The goal here is to find, among 8 sheets that contain tellurium, a crystal with an ionisation energy of 5.39 eV, within 0.03 eV. Each candidate is calculated separately with r2SCAN+D3(BJ) in VASP 6.6.1. Earlier calculations give the band gap for every candidate, as shown in the following table.

```json
[
  {"candidate": "BiSb3Te2Se4", "form": "single layer", "band gap (eV)": 1.128},
  {"candidate": "Hg4TeSO8", "form": "single layer", "band gap (eV)": 2.720},
  {"candidate": "Bi2Sb4Te3Se6", "form": "single layer", "band gap (eV)": 0.991},
  {"candidate": "ZrHfTeS3", "form": "single layer", "band gap (eV)": 0.169},
  {"candidate": "Bi2TeSe2", "form": "turned 180°, Se over Te", "band gap (eV)": 1.150},
  {"candidate": "MoTe4Br", "form": "single layer", "band gap (eV)": 1.295},
  {"candidate": "CrSiTe3", "form": "2 layers", "band gap (eV)": 0.667},
  {"candidate": "WMoTeSe3", "form": "2 layers", "band gap (eV)": 1.060}
]
```

Earlier results for sheets that contain tellurium show that those with a larger band gap mostly have a higher ionisation energy. We use this to guide the choice of the next candidate.

1. We begin with Hg4TeSO8. Its ionisation energy comes out as 7.26 eV.
2. That is too high. Moving to a smaller band gap, we take Bi2Sb4Te3Se6, whose band gap is 0.991 eV. Its result is 5.61 eV.
3. Drawing a straight line through the previous two points, the target should be near a band gap of 0.760 eV. The nearest remaining candidate is CrSiTe3, at 0.667 eV, which gives 5.21 eV.

The search ends without finding the crystal. As the rule guiding the search and the results so far suggest, its band gap should be between 0.667 eV and 0.991 eV. No candidate that has not yet been tried lies in this interval. Of the crystals computed, CrSiTe3 gave the closest value, 5.21 eV.